Among 9 films that contain phosphorus, we look for one with an ionisation energy within 0.080 eV of 4.413 eV. Calculations with PBEsol in GPAW 26.7.0 are run for one candidate at a time. From earlier calculations we know the mean nearest-neighbour distance of each candidate. These values are collected below.

| candidate | crystal structure | film | mean nearest-neighbour distance (Å) |
|---|---|---|---|
| Li4PCl(11-20) | R-3m | 4.2 Å | 2.3500 |
| RbKZn2P2(11-20) | – | 8 Å, Rb at the surface | 2.5517 |
| AlIn4As3P2(100) | C2 | 14.0 Å | 2.5120 |
| In3AsP2(100) | I-4m2 | 6.3 Å | 2.5516 |
| In2AsP(11-20) | R3m | 8.5 Å | 2.5472 |
| Rb4PCl(100) | Pmn2_1 | 10.7 Å | 3.2262 |
| CsKZn2P2(11-20) | – | 8 Å, Cs at the surface | 2.5663 |
| In3As2P(110) | C222_1 | 5.7 Å | 2.5568 |
| CdGeP2(110) | I-42d | 10.1 Å | 2.3611 |

Earlier results for films that contain phosphorus show that those with a larger mean nearest-neighbour distance mostly have a lower ionisation energy. This guides the choice.

First, CdGeP2(110) is calculated. The result is 5.396 eV.

The result is above the target. We therefore turn to a crystal with a larger mean nearest-neighbour distance, namely CsKZn2P2(11-20) (2.5663 Å), and obtain 3.039 eV.

From a straight line through the two latest results, we expect the target near a mean nearest-neighbour distance of 2.4467 Å. The nearest remaining candidate is AlIn4As3P2(100), with 2.5120 Å, which gives 4.444 eV.

This is the crystal we were looking for, so the search ends here.